At what strain along [0001] under uniaxial stress is the volume per atom of Al3AsP2 (P3m1) 21.484 Å³, to within 0.020 Å³? We find out with PBEsol calculations in GPAW. Runs are possible only at -1.5, -0.75, 0, +0.75 and +1.5 %.

At 0 %, the first result is 21.308 Å³. The value so far is too low. Since stretching a crystal usually gives it more volume, the next run uses +0.75 %. It gives 21.399 Å³. The linear estimate from the last two runs is about +1.45 %. We run at +1.5 %, the closest available setting, and get 21.491 Å³. With this result inside the tolerance, the search ends. It takes three runs in all.

Here are the runs, listed in the order in which they were carried out.

| strain (%) | volume per atom (Å³) |
|---|---|
| 0 | 21.308 |
| 0.75 | 21.399 |
| 1.5 | 21.491 |